To find the shear strain between [001] and [100] at which Ge2SiN4 (Imma) had a minimum direct gap of 2.230 eV, within 0.010 eV, a series of PBEsol calculations was run in VASP 6.6.1. The calculations were restricted to the settings 0, +1.8, +3.6 and +5.4 %, and no other values were accessible.

The search began at 0 %, which gave 2.304 eV.

At the outermost setting the value was too high. This left the settings on one side only, and of these +3.6 % was taken next. It gave 2.230 eV.

The search was complete after two runs, with 2.230 eV at +3.6 % meeting the target of 2.230 eV.